## Which biaxial strain in the (001) plane gives Cu3HgC (Pm-3m) the wanted density

This search sought the biaxial strain in the (001) plane giving Cu3HgC (Pm-3m) a density of 10.09 g/cm³, within 0.03 g/cm³. All runs used PBE with the unnamed code. Runs were possible only at -2.4, -1.2, 0, +1.2 and +2.4 %.

Run 1 was made at +1.2 % and gave 10.25 g/cm³. The last value came out too high. As stretching a crystal usually lowers its density, the appropriate side was clear, and +2.4 % produced 10.10 g/cm³. This was within the tolerance, and the search for 10.09 g/cm³ ended after two runs.